Selecting from crystals of space group R3m by minimum direct gap

Using mBJ in VASP 6.6.1, we calculate the minimum direct gap of 14 crystals of space group R3m one at a time until one comes to 3.95 eV, within 0.10 eV. Structural relaxation was carried out earlier with PBEsol and not repeated for these calculations. The candidates and their known mean atomic masses are as follows.

\begin{tabular}{lr}
\hline
candidate & mean atomic mass (u) \\
\hline
ZrSiC2 & 35.83 \\
InGaZnO4 & 44.85 \\
ZnAlInO4 & 38.74 \\
Zn3Cd5Se7S & 83.94 \\
MgGeSeS & 51.99 \\
MgPbSeS & 85.63 \\
InAlSb2 & 96.33 \\
Ge2SiN4 & 32.77 \\
MgSnSeS & 63.51 \\
ScAlN2 & 24.99 \\
MgGeN2 & 31.24 \\
SiC3 & 16.03 \\
MgZn4SeS4 & 49.30 \\
Mg3ScGaO6 & 25.78 \\
\hline
\end{tabular}

For crystals of space group R3m, previous results suggest that the minimum direct gap is mostly smaller where the mean atomic mass is higher. The choice is guided by this.

We calculate MgGeSeS first and obtain 1.69 eV. The value is below the target, so we turn to a crystal with a lower mean atomic mass. For ScAlN2, at 24.99 u, the result is 3.99 eV. This result is within the tolerance of the target value, so the search stops, having needed two runs.